Screening of crystals with the zinc-blende structure for a target elastic constant C44

Among 12 crystals with the zinc-blende structure, a crystal with an elastic constant C44 of 429 GPa, within 6 GPa, is sought. Candidates are calculated one after the other with PET-OMat-S+D3(BJ) in UPET. Below, the candidates are listed together with their mean nearest-neighbour distance, known from earlier calculations.

```
candidate	mean nearest-neighbour distance (Å)
InAs	2.649
ZnS	2.329
CdSe	2.652
HgTe	2.838
AlSb	2.665
ZnSe	2.451
GaP	2.358
GaSb	2.654
AlAs	2.455
InSb	2.838
BP	1.949
BN	1.560
```

Among crystals with the zinc-blende structure, a larger mean nearest-neighbour distance has mostly been found together with a lower elastic constant C44 in earlier results. The choice of the next candidate is guided by this.

A first calculation was made for AlSb, giving 37 GPa.

The value is too low. The search moves to a smaller mean nearest-neighbour distance. For BP, with 1.949 Å, the result is 178 GPa.

To bring the result up, a candidate with a smaller mean nearest-neighbour distance is needed. The next calculation is for BN, with a mean nearest-neighbour distance of 1.560 Å, and gives 428 GPa.

This is the crystal that was looked for, and no further candidates are examined. In total, three runs were required.